Finding the share of Sb replaced by P that gives GaIn3Sb4 (Amm2) a target estimated Vickers hardness

The target is an estimated Vickers hardness of 3.27 GPa (within 0.03 GPa) for GaIn3Sb4 (Amm2). Calculations with PBEsol in VASP 6.6.1 locate the required share of Sb replaced by P. The accessible settings are limited to 0, 25, 50, 75 and 100 %.

At 50 %, the initial calculation yields 4.00 GPa. The value exceeds the target. Since a single run gives no direction, we try 75 % next, obtaining 4.76 GPa. Linear estimation from the last two points suggests about 26 %, so 25 % is run next, yielding 3.35 GPa. Since the previous step did not go far enough, 0 % is tried and returns 3.21 GPa. No setting meets the tolerance. The target of 3.27 GPa lies between the results for the neighbouring settings 0 % and 25 %, yet neither is close enough. The closest is 0 %, with 3.21 GPa. A straight line between the two results reaches the target at about 11 %.